# Screening crystals of space group C2/m that contain nitrogen for a target density

Problem: which of 14 crystals of space group C2/m that contain nitrogen has a density of 13.82 g/cm³, to within 0.30 g/cm³? We calculate the density with PET-OMAD-S in UPET 0.3.1, one candidate at a time. For each candidate we already have the mean atomic mass, which is shown here.

| candidate | mean atomic mass (u) |
|---|---|
| TaNb2N3 | 68.1 |
| Hf4CN3 | 96.0 |
| Y6AlInN8 | 49.2 |
| Hf3Ti2N5 | 70.1 |
| Ga2PN | 46.1 |
| Ti6CN5 | 30.8 |
| Y6ScAlN8 | 44.8 |
| YScAlN3 | 33.8 |
| YSc3In2N6 | 44.8 |
| Zr5Nb2N7 | 52.9 |
| Zr2Ti3N5 | 39.6 |
| ZrTaN2 | 75.0 |
| Hf2TiN3 | 74.5 |
| SiGe4SnN8 | 39.2 |

Among crystals of space group C2/m that contain nitrogen, a higher mean atomic mass has so far mostly gone with a higher density. This guides the choice of the next candidate.

Our first candidate, SiGe4SnN8, gives 6.39 g/cm³. As the value falls short of the target, the next candidate is chosen with a higher mean atomic mass. This is Hf4CN3 (96.0 u), which yields 13.76 g/cm³. That makes it the crystal we set out to find.